The aim of this search is to identify, among 10 point defects in crystals that contain indium, one whose maximum gap near the Fermi level equals 2.323 eV to within 0.050 eV. Each candidate was calculated individually with the unnamed plane-wave code at the r2SCAN+D3(BJ)-ATM level.

The distance to the site's neighbours of each candidate, as known from earlier calculations, is listed in the table below.

| candidate | crystal structure | defect | mean distance to neighbours (Å) |
|---|---|---|---|
| GaInO3 | P6_3/mmc | 7.14% Al | 1.87 |
| In6AsP5 | C222 | Mg-doped, cell of 24 atoms | 2.53 |
| InCuTe2 | I-42d | Zn-doped, cell of 32 atoms | 2.66 |
| Al6InSb7 | R3m | Ga-doped, cell of 56 atoms | 2.64 |
| InSe | P6_3/mmc | I-doped, cell of 32 atoms | 2.99 |
| In2S3 | R-3c | Y-doped, cell of 30 atoms | 2.71 |
| In4SeS3 | Pm | N-doped, cell of 32 atoms | 2.12 |
| MgInAg2F7 | Imma | Cd-doped, cell of 44 atoms | 2.23 |
| In2O3 | R-3c | V-doped, cell of 40 atoms | 2.06 |
| Al4GaInAs2P4 | C2 | Ge-doped, cell of 36 atoms | 2.47 |

For point defects in crystals that contain indium, earlier calculations indicate that the maximum gap near the Fermi level is mostly smaller where the distance to the site's neighbours is larger. This relation informed the order in which candidates were examined.

The calculation for Zn-doped InCuTe2, the first candidate, gives 0.396 eV. The result is under the target, so we moved to V-doped In2O3, a crystal with a smaller distance to the site's neighbours (2.06 Å). Its value is 2.059 eV. From the last two results, a linear estimate gives a distance to the site's neighbours of approximately 1.96 Å. Among the candidates not yet calculated, GaInO3 with 7.14% Al (1.87 Å) is nearest, and its value is 2.309 eV. This is the crystal sought, identified after three runs.